We ask at which biaxial strain in the (0001) plane the density of Ga2TeSe (P6_3mc) reaches 5.047 g/cm³, within 0.020 g/cm³, and answer with PET-MAD-S 1.6+D3(BJ) calculations in UPET. Runs are available at -3, -1.5, 0, +1.5 and +3 % and at no other setting.

The search begins at -1.5 %, which gives 5.390 g/cm³. It is known that stretching a crystal usually lowers its density. As the present result is too high, the search continues with +1.5 % and finds 5.159 g/cm³. Drawing a straight line through the last two results places the target near +3.0 %. We take +3 %, the nearest setting we can use, and obtain 5.054 g/cm³. This falls inside the tolerance, and no further run is needed.

The table below lists every run described above, in the order we carry them out.

| strain (%) | density (g/cm³) |
|---|---|
| -1.5 | 5.390 |
| 1.5 | 5.159 |
| 3 | 5.054 |